A search over the strain along [001] under uniaxial stress for a target maximum zone-centre phonon frequency without LO shift of WSi2 (I4/mmm)

At which strain along [001] under uniaxial stress does WSi2 (I4/mmm) attain a maximum zone-centre phonon frequency without LO shift of 433.84 cm⁻¹ within 3.00 cm⁻¹? I address this question with PBEsol in GPAW. Calculations were feasible at -2, -1, 0, +1 and +2 % and at no other setting.

At 0 %, the first calculation yields 447.84 cm⁻¹. The value lies above the target. With only one point I cannot tell the direction, so I try +2 % next and obtain 418.25 cm⁻¹. Drawing a straight line through the two most recent results, I place the target at about +0.9 %. The calculation at +1 %, the closest setting available, yields 435.05 cm⁻¹. The result agrees with 433.84 cm⁻¹ within the tolerance, which concluded the search. In total I made three runs.

All calculations described above appear in the following table, in the order they were made.

```
strain (%),"max. phonon at Γ, no LO shift (cm⁻¹)"
0,447.84
2,418.25
1,435.05
```